This entry records a search over biaxial strain in the (0001) plane for K2TaNbO6 (R3m). The target is a minimum direct gap of 2.796 eV, within 0.010 eV, and each run is an r2SCAN calculation in VASP 6.6.1. Before these calculations I relaxed the structures with PBE. The available runs cover 0, +0.75, +1.5 and +2.25 % and nothing in between.

Starting at 0 %, I obtain 2.661 eV.

My first run used a setting at one end of the available range, and the value came out too low. That left only the settings on one side. I ran +0.75 % next, and it gave 2.727 eV.

From a straight line through the last two runs I expect the target near +1.53 %, so I go to +1.5 %, the closest available. The result is 2.798 eV.

This lies close enough to the target of 2.796 eV, and I stopped after three runs.